Setting the lattice parameter c of InSb (P4/mmm) by varying the pressure

The aim here is to find the pressure at which the lattice parameter c of InSb (P4/mmm) comes to 5.9797 Å, within 0.0030 Å. Each step is a PBEsol calculation run in SIESTA 5.4.2. Calculations are available only at 0, 0.5, 1 and 1.5 GPa, so the answer has to be one of these settings.

Starting at 1 GPa, we find 5.9878 Å. With the value too high, the relevant fact is that pressure usually shortens the lattice parameters. Accordingly the next run uses 1.5 GPa, giving 5.9710 Å. Neither 1 GPa nor 1.5 GPa gives a result within the tolerance, although 5.9797 Å lies between their results and the two are adjacent settings. The best we can report is 1 GPa, with 5.9878 Å. A linear estimate places the target near 1.24 GPa.